Finding a given maximum atomic spin moment among films that contain cobalt

The question is which of 13 films that contain cobalt has a maximum atomic spin moment of 3.2 μB, within 0.1 μB. The maximum atomic spin moment is calculated with LDA in SIESTA 5.4.2, one candidate at a time.

Below is the density of states near the Fermi level of each candidate, taken from earlier calculations.

```
candidate      crystal structure                     film  DOS within 0.2 eV of the Fermi level (states/eV per atom)
CoNiPd2(110)                Pmmm                    4.3 Å                                                        1.5
CoNi2(0001)            CdI2 type                   18.0 Å                                                        1.2
FeCo(010)                      –  12 Å, Fe at the surface                                                        1.1
MnCoNi2(110)                Pmmm                    3.9 Å                                                        1.6
Fe2Co3W(010)                   –   12 Å, W at the surface                                                        1.3
Fe2Co3Mo(010)                  –  12 Å, Mo at the surface                                                        1.4
Co3Ni2(0001)                   –  10 Å, Ni at the surface                                                        1.2
CdCoIrSi(110)               P4mm                    4.0 Å                                                        1.2
CoNi2Pd3(100)               C2/m                    6.4 Å                                                        1.4
Co2Cu5(0001)                   –  14 Å, Co at the surface                                                        0.8
CoCu(11-20)              WC type                    7.4 Å                                                        1.1
Co3Pd2(0001)                   –  10 Å, Pd at the surface                                                        1.1
Co3Se4(001)                 C2/m                    5.3 Å                                                        1.0
```

The choice of candidates rests on earlier results for films that contain cobalt: those with a higher density of states near the Fermi level mostly have a larger maximum atomic spin moment.

I started with Co3Pd2(0001). Its maximum atomic spin moment comes out as 1.7 μB. Below the target. CoNiPd2(110) has a higher density of states near the Fermi level, 1.5 states/eV per atom, and gives 1.9 μB. The result is below the target, so I took MnCoNi2(110), with a higher density of states near the Fermi level of 1.6 states/eV per atom. It gives 3.2 μB. This is the crystal I was looking for, so the search ends here.